Screening crystals of three elements for a specified minimum direct gap

It was to be found which of 11 crystals of three elements reaches a minimum direct gap of 5.55 eV, within 0.20 eV. For this, the candidates were calculated one at a time with HSE06+D3(BJ), using the unnamed code.

The mean atomic mass is already known for every candidate and is listed below:

| candidate | mean atomic mass (u) |
|---|---|
| C4S3F4 (P-1) | 20 |
| MgH6C2 (P2_1/c) | 6 |
| CSO (R3m) | 20 |
| SeCO (R3m) | 36 |
| HgH6C2 (P2_1/c) | 26 |
| ZrTiS6 (Pm) | 41 |
| GaInO3 (Cmc2_1) | 47 |
| ZrHf3S8 (P-3m1) | 74 |
| HfTiS6 (Pm) | 52 |
| ZnH6C2 (P2_1/c) | 11 |
| GaInS3 (Cmc2_1) | 56 |

For crystals of three elements, a higher mean atomic mass has been found in earlier results to go mostly with a smaller minimum direct gap. The choice was guided by this.

1. For CSO, the first candidate, the minimum direct gap came out as 6.25 eV.
2. Too high a result was obtained, and the next candidate, HgH6C2, was picked for its higher mean atomic mass of 26 u. Its result is 5.39 eV.

With this value the target of 5.55 eV is reached within the tolerance, and this crystal was taken as the answer after two runs.